# Finding the share of Bi replaced by Pb that gives BiSb (P2_1/m) the right lattice parameter a

At what share of Bi replaced by Pb does BiSb (P2_1/m) arrive at a lattice parameter a of 4.723 Å, give or take 0.004 Å? The search below answers this with PET-OMat-S calculations in UPET. Because runs can only be performed at 0, 6.25, 12.5 and 25 %, the question comes down to choosing among these settings.

Starting at 25 %, the calculation returns 4.665 Å. The search began at the edge of the range, where the result turned out too low. That narrowed the options to settings on one side only, and the following run, with 12.5 %, gives 4.720 Å. The result sits close enough to the target to count as a hit, and the search finishes after two runs.